Searching crystals of four elements for a given effective electron mass

Among 12 crystals of four elements, the goal is an effective electron mass of 0.298 mₑ, within 0.009 mₑ. Candidates are calculated individually with PBE+D3 using SIESTA. Before these calculations, the structures had been relaxed with a different method, PBE.

For each candidate we already have the band gap from earlier calculations:

```
candidate	structure	band gap (eV)
ZnCdHgS3	Cm	0.8
Cd3TeSeS	Imm2	0.6
KLaSn2O6	P4/mmm	0.9
AlGaInAs3	Cm	0.4
Cs2InCuBr6	I4/mmm	0.7
MgZn2CdO4	R3m	0.6
Si2Ge3SnN8	Pm	2.0
ZnAl6SiN8	Pm	3.5
AlGa2In2N5	C222_1	0.8
AlGa2InO6	R3	2.4
NaLaSn2O6	P4/mmm	1.1
MgZn2CdTe4	Pm	1.3
```

Earlier results show that, for crystals of four elements, those with a larger band gap mostly have a larger effective electron mass. The choice of candidates follows this.

First up is Cd3TeSeS, and its effective electron mass is 0.070 mₑ. Since the result is too low, I moved to a crystal with a larger band gap, namely KLaSn2O6 (0.9 eV), which gives 0.171 mₑ. From a straight line through the two most recent results, the target should sit at a band gap of about 1.3 eV. The best match left is MgZn2CdTe4 at 1.3 eV, giving 0.101 mₑ. The result for MgZn2CdTe4 moved away from the target, against the rule of thumb, so the band gap is not the only thing that matters here. Since the result is too low, I moved to a crystal with a larger band gap, namely Si2Ge3SnN8 (2.0 eV), which gives 0.295 mₑ. With this result the crystal counts as a match for 0.298 mₑ, and no further candidates need to be checked.